# Biaxial strain in the (001) plane needed for a chosen minimum direct gap in MgO (rock salt)

For MgO (rock salt), we look for the biaxial strain in the (001) plane that brings the minimum direct gap to 4.57 eV, to within 0.01 eV, using PBE calculations in VASP. Runs can be done only at -2.4, -1.6, -0.8 and 0 %, and at no other settings.

We start at 0 %, which gives 4.49 eV.

Run one used an extreme setting, and its value was too low. That leaves settings on one side only, and -0.8 % comes next, giving 4.57 eV. This result is within tolerance, and the search is done.